## Finding a target maximum atomic spin moment among crystals that contain palladium

This page records a search among 13 crystals that contain palladium for a maximum atomic spin moment of 2.09 μB, within 0.20 μB. Each candidate is calculated in turn with PBE+U in VASP 6.6.1. From earlier calculations, the following values of volume per atom are available for the candidates:

| candidate | structure | volume per atom (Å³) |
|---|---|---|
| EuGa3Pd | Cmcm | 20.48 |
| Gd5In4Pd2 | Pbam | 25.45 |
| Eu2InPd2 | C2/c | 25.56 |
| Eu3Pd13B2 | P6/mmm | 17.65 |
| GdCd4Pd2 | P4_2/mnm | 21.78 |
| Na2MnPdF7 | Imma | 14.17 |
| V2AgPdF11 | P-1 | 14.10 |
| Ba3MnPdO6 | R-3c | 15.88 |
| Gd3Ga3CoPd2 | P-6 | 19.72 |
| Na4CrPdO5 | Cmcm | 13.27 |
| Gd3In2Pd6Sn3 | Pmmn | 21.22 |
| EuPd3P | P4/nmm | 18.76 |
| EuSc2PdSi3 | Pnma | 19.27 |

Previous calculations on crystals that contain palladium mostly show a larger maximum atomic spin moment for those with a larger volume per atom. The search was guided accordingly.

First, GdCd4Pd2 is tried, giving 6.93 μB.

The result is above the target. Na4CrPdO5, whose volume per atom is smaller (13.27 Å³), is calculated next, and 2.13 μB is obtained.

The target of 2.09 μB is met within the tolerance, so this crystal is the one that was looked for.